Which of 14 crystals that contain zinc has a minimum direct gap of 3.43 eV, within 0.10 eV? Candidates were calculated one at a time with PBEsol+U in VASP.

For each candidate the volume per atom was known from earlier calculations, as listed in the following table.

\begin{tabular}{lrr}
\hline
candidate & structure & volume per atom (Å³) \\
\hline
ZnPbS2 & P3m1 & 24.86 \\
Zn5HgS6 & P3m1 & 19.40 \\
ZnCu2SiSe2S2 & C2 & 18.92 \\
ScZnAlO4 & R3m & 10.61 \\
TiZnSb2S6 & R3 & 20.79 \\
ZnAg2SiSe2S2 & C2 & 21.48 \\
ZnCd3Se2S2 & P3m1 & 24.86 \\
HfZn2SiO6 & R3 & 9.62 \\
Mg3Zn2O5 & I4/mmm & 9.25 \\
ZnCdSeS & R3m & 23.06 \\
MgZn5S6 & P3m1 & 19.00 \\
Zn2SiSnO6 & R3 & 9.71 \\
ZnAlPSe & R3m & 21.12 \\
ZnAl2Se4 & I-42m & 23.32 \\
\hline
\end{tabular}

Previous results for crystals that contain zinc indicated that the minimum direct gap mostly fell as the volume per atom rose, those with a larger volume per atom having a smaller minimum direct gap. The search followed this.

First, ZnAg2SiSe2S2 was calculated: 0.91 eV.

Since the value fell short of the target, Zn2SiSnO6, with its smaller volume per atom of 9.71 Å³, was taken next, giving 3.02 eV.

The result was too low. Next came Mg3Zn2O5, with a smaller volume per atom of 9.25 Å³, which gave 3.45 eV.

This crystal met the target within the tolerance, so the search ended here.